For TiSiO4 (P-6m2) we search for the strain along [1-100] under uniaxial stress that gives a maximum zone-centre phonon frequency without LO shift of 1066 cm⁻¹ within 1 cm⁻¹. Each run is a rigid-ion Morse calculation in LAMMPS. Only 0, +1, +2 and +3 % are available as settings for a run.

Our first setting is +3 %. It gives 1052 cm⁻¹. The first run sat at one end of the available range and came out too low, so only settings on one side remain. The next run uses +2 % and gives 1057 cm⁻¹. Fitting a straight line to the last two runs gives an estimate of about +0.2 %. We take 0 %, as close as we can get, and obtain 1066 cm⁻¹. This is close enough to the target of 1066 cm⁻¹, and the search stops after three runs.